Candidate by candidate, PBE calculations in VASP 6.6.1 test 12 films that contain lead for an electron affinity within 0.07 eV of 3.06 eV. The following table collects the band gap of each candidate, as known from earlier calculations.

\begin{tabular}{lrrr}
\hline
candidate & crystal structure & film & band gap (eV) \\
\hline
GePbSe2(110) & P4/mmm & 6.0 Å & 1.00 \\
SrPbF4(11-20) & R-3m & 4.2 Å & 5.18 \\
Pb5Te4Se(100) & C2/m & 6.6 Å & 0.65 \\
CdPbTeSe(11-20) & R3m & 4.4 Å & 2.01 \\
PbSb2O6(11-20) & P-31m & 10.8 Å & 2.30 \\
LiPbIO(010) & C2/m & 4.1 Å & 3.10 \\
Pb3Te2Se(11-20) & P-3m1 & 9.1 Å & 1.00 \\
Pb5SeS4(010) & C2/m & 4.3 Å & 1.74 \\
SnPb4Te2Se3(11-20) & R3m & 4.5 Å & 1.30 \\
SnPbTe2(11-20) & R-3m & 9.2 Å & 0.75 \\
Sn2Pb3SeS4(11-20) & R3m & 4.2 Å & 1.45 \\
Pb2TeS(110) & P4/mmm & 12.6 Å & 0.69 \\
\hline
\end{tabular}

Earlier results for films that contain lead show that those with a larger band gap mostly have a smaller electron affinity. This trend guides the choice of candidates.

1. The first candidate is LiPbIO(010), and its electron affinity comes out at 2.18 eV.
2. To raise the value, we try Pb5SeS4(010), with a band gap of 1.74 eV, which is smaller. It returns 3.07 eV.

With that, the search finds its crystal and ends.